The biaxial strain in the (001) plane is sought at which the mean nearest-neighbour distance of FeCoB2 (I-4m2) comes to 1.949 Å, within 0.001 Å. The mean nearest-neighbour distance is calculated with PBE in Quantum ESPRESSO. Given: calculations can be carried out at -2.25, -1.5, -0.75 and 0 % and at no intermediate or further setting.

Run 1 (0 %): 1.954 Å.

Result so far: too high. Known relation: stretching a crystal usually moves its atoms apart. Next setting accordingly: -1.5 %. Value: 1.949 Å. The result lies within the tolerance around the target 1.949 Å. The search stops after two runs.